We want the biaxial strain in the (110) plane at which ZrSO (P4/nmm) has a mean nearest-neighbour distance of 2.319 Å, give or take 0.003 Å. I used PBEsol in the unnamed code to find it. Any run would have to use one of -3.6, -2.4, -1.2 and 0 %.

The first run, at 0 %, gives 2.356 Å.

The current value is too high. The relevant fact here is that stretching a crystal usually moves its atoms apart. Following it, the next setting is -1.2 %. That run gives 2.338 Å.

From the last two runs, a linear estimate gives about -2.5 %. The closest available choice is -2.4 %. The result there is 2.320 Å.

This is close enough to 2.319 Å. The search ends after three runs.